Among 13 crystals that contain cobalt, we look for a density of 6.6 g/cm³, allowing a tolerance of 0.2 g/cm³. The density is computed with LDA in VASP, one candidate at a time.

Each candidate's mean atomic mass is available beforehand and is shown below.

```
candidate             mean atomic mass (u)
CoCu2Ag3Sn6 (P-3m1)                    102
Co5AgSn2 (Pm)                           80
Co3PdPt2O6 (C2/m)                       64
CoNiSi2Ge2 (R-3m)                       53
LiGa2Co (Heusler)                       51
FeCoPt2B4 (Pm)                          69
TaAlCoAg (F-43m)                        94
CoGeBi2O6 (R3)                          65
ZrHfCo2Ni2Si4 (C2/m)                    62
CoPd3Si2Ge2 (Pm)                        72
Al8CoNi3 (P4/mmm)                       38
MnCoAs (P4/nmm)                         63
Zr12MnCoTe4 (P-62m)                     95
```

For crystals that contain cobalt, earlier results indicate that the density is mostly higher when the mean atomic mass is higher. The search makes use of this.

Starting with CoPd3Si2Ge2, we obtain a density of 8.5 g/cm³. With the result above the target, we continue with CoNiSi2Ge2, whose mean atomic mass is lower at 53 u. It gives 6.5 g/cm³. With this result, the crystal sought has been found, after two runs in total.